Which of 13 crystals that contain vanadium has an elastic constant C33 of 243.7 GPa, within 10.0 GPa? We calculate the elastic constant C33 with PET-OMat-S in UPET 0.3.1, one candidate at a time. Earlier calculations give the formation energy of each candidate, listed in the table below.

```
candidate,formation energy (eV/atom)
HfVMoC2 (R3m),-0.474
V3In3N8 (P-6),-0.229
TiVMnRu (P4mm),-0.442
VW3N4 (P3m1),-0.339
VMn2 (CdI2 type),0.081
TiV3Mo8 (P-4m2),0.274
Ta4VC5 (R-3m),-0.591
Zr2Hf2NbVN6 (P3m1),-1.529
Ta3VC2 (P3m1),-0.570
VPt8 (I4/mmm),-0.285
Ta2VN3 (P-6),-1.066
TiNbV2N4 (P3m1),-1.169
Ta2VC3 (P-3m1),-0.565
```

We pick candidates with one trend in mind. In earlier results for crystals that contain vanadium, a higher formation energy mostly came with a lower elastic constant C33.

Starting with Ta4VC5, we get an elastic constant C33 of 510.4 GPa. Too high. Next is TiV3Mo8, whose formation energy is higher, at 0.274 eV/atom. Its result is 242.3 GPa. We have found it: TiV3Mo8, with 242.3 GPa, after two runs.